For Co3Pd (R-3m), I searched for the biaxial strain in the (0001) plane that sets its density to 9.702 g/cm³, within 0.020 g/cm³, using EAM in LAMMPS. I could only run the calculations at -3, -2, -1 and 0 %, so the answer has to come from those settings.

At 0 %, the result is 9.574 g/cm³.
So far the value was too low. It is well established that stretching a crystal usually lowers its density, so the next setting to try was -2 %, and it gave 9.815 g/cm³.
Fitting a straight line to the last two runs points to about -1.1 %. The nearest setting, -1 %, gives 9.694 g/cm³.
This falls within the tolerance, and I stopped there.